Screening crystals that contain molybdenum for a given elastic constant C44

The aim is to find, among 15 crystals that contain molybdenum, one whose elastic constant C44 equals 103.99 GPa within 5.00 GPa. Candidates are calculated one at a time with PET-MAD-S 1.6, using UPET 0.3.1.

Earlier calculations give the formation energy for every candidate, as listed in the following table.

| candidate | structure | formation energy (eV/atom) |
|---|---|---|
| ZrTi2MoN4 | R3m | −1.5071 |
| Mo2AsP | P-6m2 | −0.4829 |
| Pd3Mo | I4/mmm | −0.0215 |
| W4MoN5 | P-6m2 | −0.2424 |
| NbMo2 | P-3m1 | −0.0454 |
| NbMoSiC | R3m | −0.3053 |
| MoSiAs | P4/nmm | −0.3020 |
| TaNb2Mo3 | P4/mmm | −0.1348 |
| TaMo2CN2 | P-6m2 | −0.6811 |
| TiNbMo2 | Heusler | −0.0923 |
| Hf2NbMoN4 | P-6m2 | −1.3591 |
| WMoSiC | P3m1 | −0.1396 |
| InMo3 | Fm-3m | 0.3389 |
| ZrMoCN | R3m | −0.8529 |
| Hf2Mo3C5 | R-3m | −0.4303 |

Earlier results for crystals that contain molybdenum link a higher formation energy to a lower elastic constant C44 in most cases, and the candidates are chosen accordingly.

For Hf2NbMoN4, the first candidate, the elastic constant C44 comes out as 154.63 GPa. Since the result exceeds the target, the next candidate has a higher formation energy. This is ZrMoCN (−0.8529 eV/atom), which gives 145.61 GPa. The value is too high. We therefore turn to Mo2AsP, whose formation energy is higher at −0.4829 eV/atom, and obtain 147.37 GPa. Against the rule of thumb, Mo2AsP leads away from the target, indicating that the formation energy alone does not decide the result. We continue the search. To lower the result, we select Pd3Mo, with a higher formation energy of −0.0215 eV/atom. Its value is 105.26 GPa. With a result matching 103.99 GPa, this crystal is the one sought, identified after four runs.